A search among crystals that contain nitrogen for a chosen band gap

I sought, among 11 crystals that contain nitrogen, a crystal with a band gap of 2.490 eV within 0.090 eV. The band gap was computed with RPBE+D3 in GPAW 26.7.0, one candidate at a time. The geometries come from an earlier relaxation with PBE+D3(BJ).

The following table shows the mean atomic mass for each candidate, known in advance.

```
candidate     structure  mean atomic mass (u)
InBAsN            P-6m2                    54
GaBAsN            P-6m2                    42
AlB5As3N3            C2                    29
AlBAsN            P-6m2                    32
AlB3N4             Pmm2                    14
AlB5P3N3             C2                    18
GaB5P2N4           Amm2                    20
AlB5Sb3N3            C2                    41
AlGa5N6           P-6m2                    38
AlIn5N6           P-6m2                    57
NaLiH8C6N6O8         P1                    11
```

In earlier results for crystals that contain nitrogen, the mean atomic mass and the band gap have mostly moved in opposite directions, a higher mean atomic mass going with a smaller band gap. I follow this trend in picking the next candidate.

I began with InBAsN, for which the band gap comes out as 0.552 eV. Since the value falls short of the target, the next candidate should have a lower mean atomic mass. I chose AlBAsN (32 u) and obtained 0.619 eV. This is too low, so I turned to a crystal with a lower mean atomic mass: NaLiH8C6N6O8, whose mean atomic mass is 11 u. It gives 4.659 eV. On a linear estimate, the target corresponds to a mean atomic mass of about 22 u. Among the candidates not yet tried, GaB5P2N4 is closest with 20 u. Its result is 0.275 eV. The straight line through the previous two points meets the target at a mean atomic mass near 15 u. I chose AlB3N4, at 14 u, as the nearest remaining candidate and found 2.494 eV. The search is over: this is the crystal that meets the target of 2.490 eV.